## Finding the biaxial strain in the (001) plane that gives TiSi2 (Fddd) a chosen volume per atom

I tried to determine the biaxial strain in the (001) plane at which TiSi2 (Fddd) reaches a volume per atom of 13.97 Å³, allowing a deviation of 0.03 Å³. All runs were done with PET-OMAD-S in UPET. I could only run the calculations at 0, +0.75, +1.5 and +2.25 %.

I started at 0 % and got 13.79 Å³. The value so far was too low. Since stretching a crystal usually gives it more volume, I moved to +0.75 %, which gave 13.96 Å³. The run at +0.75 % gave 13.96 Å³, which is close enough to 13.97 Å³. In total I needed two runs.